## The pressure that brings Cs2IF (R-3m) to a chosen lattice parameter a

The goal is to find the pressure at which the lattice parameter a of Cs2IF (R-3m) comes to 4.50 Å, give or take 0.03 Å. The tool for this is PBE, run in Quantum ESPRESSO. The calculations could be run only at 0, 1.5, 3, 4.5 and 6 GPa.

At 4.5 GPa, the first calculation yields 4.39 Å.

The result is too low. Basic physics says that pressure usually shortens the lattice parameters. This makes 3 GPa the sensible next setting. It returns 4.50 Å. It lies within the tolerance of the target. No further run is needed.